The question here: at what strain along [001] under uniaxial stress does the density of BaLiGaP2 (I-4m2) reach 4.127 g/cm³, within 0.005 g/cm³? We answer it with MACE-MPA-0 calculations in MACE. Only the settings -2, -1, 0, +1 and +2 % can actually be computed here.

The first run, at 0 %, gives 4.178 g/cm³. So far the result is too high. We know that stretching a crystal usually lowers its density. That points us to +1 %, and this run gives 4.154 g/cm³. The last two runs, joined by a straight line, point to roughly +2.1 %. We take +2 %, the nearest option, which gives 4.130 g/cm³. This lands close enough to 4.127 g/cm³, and we stop.